The effective electron mass of crystals that contain oxygen and the search for a specified value

Calculations with BLYP, performed in Quantum ESPRESSO 7.5 for one candidate at a time, are used to find which of 8 crystals that contain oxygen has an effective electron mass of 0.54 mₑ to within 0.01 mₑ. The calculations were performed on structures that had been relaxed with PBE beforehand. Values of the minimum direct gap from earlier calculations are listed below for all candidates.

| candidate | minimum direct gap (eV) |
|---|---|
| GeSnO4 (F-43m) | 1.79 |
| Lu2SiGeO7 (Pm) | 4.13 |
| ZrO2 (P4_2/nmc) | 4.16 |
| LuYSi2O7 (C2/m) | 4.96 |
| YAlO3 (cubic perovskite) | 3.57 |
| SiGeO4 (F-43m) | 4.12 |
| Ga2O3 (C2/m) | 2.10 |
| YAlSi2O7 (C2/m) | 5.00 |

Since earlier results for crystals that contain oxygen show a larger effective electron mass mostly where the minimum direct gap is larger, the candidates are chosen with this in view. The first candidate is LuYSi2O7, with a calculated effective electron mass of 0.51 mₑ. As the result falls short of the target, the next candidate should have a larger minimum direct gap. YAlSi2O7, at 5.00 eV, is chosen and yields 0.54 mₑ. This crystal therefore meets the target of 0.54 mₑ, and the search concludes after two runs.